Using r2SCAN in VASP, we searched for the share of Mg replaced by Zn giving a density of 3.21 g/cm³ for Mg3Si2GeP6 (P31m), to within 0.06 g/cm³. The search was limited to the settings for which runs were possible, namely 0, 33.3, 66.7 and 100 %.

The first run, at 33.3 %, gave 2.84 g/cm³. The value was below the target, and the direction was not yet known, so we tried 0 % next. This gave 2.48 g/cm³. A linear estimate from the last two runs put the target near 68 %, so we ran at 66.7 %, the closest setting available. It gave 3.23 g/cm³. The value was within the tolerance, which ended the search.

The table below lists all runs described above, in the order in which they were made.

| share replaced (%) | density (g/cm³) |
|---|---|
| 33.3 | 2.84 |
| 0 | 2.48 |
| 66.7 | 3.23 |